We look for the pressure at which the change in volume per atom of TaNb4N5 (R-3m) reaches -1.12 % within 0.20 %, and answer this with PBEsol calculations in VASP 6.6.1. Only the settings 4, 8, 12 and 16 GPa are open to calculation.

The first run, at 16 GPa, gives -4.22 %. A first result below the target at the outermost setting leaves only one direction open. The search therefore turns to 12 GPa and finds -3.25 %. From a linear estimate through the last two runs, the target lies at about 3.2 GPa. The closest setting we can use is 4 GPa, which gives -1.15 %. This lies within the tolerance of the target, so the search ends.